For PdH (rock salt), the biaxial strain in the (001) plane is adjusted until the density comes to 10.475 g/cm³, within 0.007 g/cm³. The density is calculated with WC in ABINIT. Runs are available only at -0.8, 0, +0.8 and +1.6 %.

The first run, at +1.6 %, gives 10.424 g/cm³. So far the result is too low. Because stretching a crystal usually lowers its density, the search moved to +0.8 %. That run gave 10.460 g/cm³. The result is closer but not yet there. A run further on, at -0.8 %, gives 10.535 g/cm³. Since the target is between the results at -0.8 % and +0.8 %, the next run is at 0 %. It gives 10.497 g/cm³. The settings 0 % and +0.8 % are neighbours. The target of 10.475 g/cm³ lies between their results. Neither result is within the tolerance. The closer one is +0.8 %, with 10.460 g/cm³. A straight line between the two results reaches the target at about +0.48 %.